We have 13 films that contain tellurium and want one whose work function is 4.75 eV, give or take 0.06 eV. We calculate the work function for one candidate after another with PBEsol in the unnamed plane-wave code.

Earlier calculations already give the mean nearest-neighbour distance of each candidate, so we list them here.

| candidate | crystal structure | film | mean nearest-neighbour distance (Å) |
|---|---|---|---|
| Ti5Te2Se2(110) | C2/m | 6.7 Å | 2.53 |
| ReMoTe2S2(110) | Imm2 | 5.0 Å | 2.45 |
| Cu3SbTe4(100) | I-42m | 6.0 Å | 2.57 |
| Cu2GeTe3(010) | Imm2 | 18.8 Å | 2.52 |
| Y5AuTe4(001) | – | 9 Å, Y at the surface | 2.92 |
| Sc5GeTe4(100) | I4/m | 4.6 Å | 2.75 |
| Pd2Te3(11-20) | R-3 | 10.6 Å | 2.64 |
| HfGeTe(100) | P4/nmm | 5.8 Å | 2.81 |
| PdTe2(11-20) | CdI2 type | 4.0 Å | 2.56 |
| Mn3Cd2Te5(11-20) | R3m | 6.8 Å | 2.68 |
| Ba2TiMnTeSe5(10-10) | – | 12 Å, Te at the surface | 2.64 |
| Cu2SnTe3(010) | Imm2 | 19.3 Å | 2.56 |
| ScTe(11-20) | NiAs type | 10.1 Å | 2.83 |

Here the mean nearest-neighbour distance helps us. For films that contain tellurium, earlier results show that a larger mean nearest-neighbour distance mostly means a smaller work function, so we pick candidates accordingly.

The first candidate is Ba2TiMnTeSe5(10-10), which gives 4.13 eV. That lands too low. We choose Ti5Te2Se2(110), which has a smaller mean nearest-neighbour distance of 2.53 Å, and get 3.66 eV. With Ti5Te2Se2(110), we move further from the target instead of closer. So mean nearest-neighbour distance doesn't decide everything, and we go on. Since we're below the target, we try ReMoTe2S2(110), with its smaller mean nearest-neighbour distance of 2.45 Å. It gives 4.77 eV. That matches what we want, so this crystal is our answer.